# Finding the strain along [1-100] under uniaxial stress that sets the transverse strain of InSbTe2Se (R3m)

For InSbTe2Se (R3m) we seek the strain along [1-100] under uniaxial stress that brings its transverse strain to 0.303 %, allowing a tolerance of 0.050 %. The calculations are run with LDA in CP2K 2026.2. We are restricted to the settings -1.5, -0.75, +0.75 and +1.5 %, since runs are possible at these and at no others.

A first calculation at -1.5 % yields 0.561 %. It is known that a crystal that is stretched in one direction usually shrinks across it. With the present result too high, that points us towards -0.75 %, and the calculation there gives 0.280 %. This is within the tolerance, so the search stops here.